**Setting the density of FeNiB2 (Amm2) by varying the biaxial strain in the (001) plane**

The task is to find the biaxial strain in the (001) plane at which FeNiB2 (Amm2) has a density of 7.150 g/cm³, to within 0.006 g/cm³. Each run uses PET-OMat-S in UPET. Runs can only be done at -0.5, 0, +0.5 and +1 %. Nothing in between is available.

The search begins at 0 %, with a result of 7.110 g/cm³. We know that stretching a crystal usually lowers its density. With the value so far too low, the next setting to try is −0.5 %. It gives 7.152 g/cm³. With 7.152 g/cm³ at −0.5 %, the target is reached. An exact value of 7.150 g/cm³ would lie at about −0.476 %, by interpolation between runs.